Which strain along [001] under uniaxial stress sets the density of NbI2O (C2) to a given value

The aim is the strain along [001] under uniaxial stress at which NbI2O (C2) has a density of 5.481 g/cm³ (tolerance 0.005 g/cm³). Runs were done with MACE-MPA-0+D3(BJ) in MACE. Only -3, -2, -1 and 0 % can be run, and nothing in between.

I began at 0 % and got 5.452 g/cm³. The value so far is too low. Since stretching a crystal usually lowers its density, the next setting to try is -2 %, which gives 5.513 g/cm³.

A straight line through the last two runs hits the target at about -1.0 %. The nearest available setting is -1 %, which gives 5.481 g/cm³. That is close enough to 5.481 g/cm³ to be within the tolerance, so no further runs are needed.

All runs described above, in the order they were made:

```
strain (%)  density (g/cm³)
0                     5.452
-2                    5.513
-1                    5.481
```